Sought is the biaxial strain in the (0001) plane at which AlGa5As6 (R3) has a volume per atom of 24.4 Å³ (within 0.1 Å³). Calculations with PBE in GPAW are used for this. Only the settings 0, +1.2, +2.4 and +3.6 % can be used for the runs.

The search is started at 0 %, where 23.9 Å³ results. It is known that stretching a crystal usually gives it more volume. With the current value too low, the search was therefore moved to +2.4 %, which gave 24.9 Å³. The linear estimate from the last two runs is about +1.2 %. At +1.2 %, the closest setting available, 24.4 Å³ is obtained. This result is accepted, as it falls within the tolerance of the target. The search required three runs.